For HfTiO4 (P-4m2), we look for the pressure giving a lattice parameter c of 5.0481 Å, accepting results within 0.0070 Å. The calculations use r2SCAN in VASP 6.6.1. Runs are possible at 0, 3, 6, 9 and 12 GPa and at no other setting.

Starting at 6 GPa gives a value of 5.0778 Å. At this point the result is too high. It is known that pressure usually shortens the lattice parameters, so the search moves to 9 GPa, obtaining 5.0440 Å. With 5.0440 Å at 9 GPa, the target of 5.0481 Å is met and the search stops after two runs. An interpolation between the runs puts the exact target of 5.0481 Å at roughly 8.64 GPa.